We seek the biaxial strain in the (001) plane at which the volume per atom of AlGaIn2As4 (Pm) reaches 26.214 Å³ within 0.050 Å³, using calculations with PBE in VASP. The accessible settings are limited to -1, 0, +1 and +2 %.

The first run, at 0 %, gives 26.574 Å³.

The result is too high. It is known that stretching a crystal usually gives it more volume, which points to −1 %. The run at −1 % gives 26.232 Å³.

The target of 26.214 Å³ is thus met within tolerance, after two runs.